The task is to find the pressure at which NbCl3O (P4_2/mnm) has an effective hole mass of 1.400 mₑ, to within 0.030 mₑ. The calculations use rev-vdW-DF2 in VASP. Only the following settings are available for runs: 0, 1.5, 3 and 4.5 GPa.

Starting at 0 GPa, we find 1.759 mₑ.

The result at the extreme setting exceeds the target, which leaves settings on a single side. Of these, 3 GPa is the next to run, and it returns 1.266 mₑ.

If the value changes linearly, the target lies at about 2.2 GPa. So we take 1.5 GPa, the nearest setting, and find 1.417 mₑ.

The value falls within the tolerance, so no further runs are needed. In all, the search took three runs.

Here is the full list of runs from this exercise, kept in the order of calculation.

| pressure (GPa) | hole mass (mₑ) |
|---|---|
| 0 | 1.759 |
| 3 | 1.266 |
| 1.5 | 1.417 |